### Tuning the in-plane stress of Si6Ge5C (P3m1) by biaxial strain in the (0001) plane

Using UPET and PET-MAD-S 1.6, a series of runs was performed on Si6Ge5C (P3m1) to locate the biaxial strain in the (0001) plane at which its in-plane stress equals 3.786 GPa within 0.500 GPa. The setting may take the values -3, -1.5, +1.5 and +3 % and no others.

A first calculation at −1.5 % gives a value of −3.147 GPa. So far the value is too low. It is known that more stretching needs more tensile stress. The search therefore continues with +3 %, and the result is 5.044 GPa. With the target bracketed by −1.5 % and +3 %, a run at +1.5 %, between the two, gives 2.667 GPa. Neither +1.5 % nor +3 %, the two neighbouring settings whose results enclose 3.786 GPa, comes within the tolerance. The nearer result belongs to +1.5 % and amounts to 2.667 GPa. A linear estimate between the two points gives about +2.2 % for the target.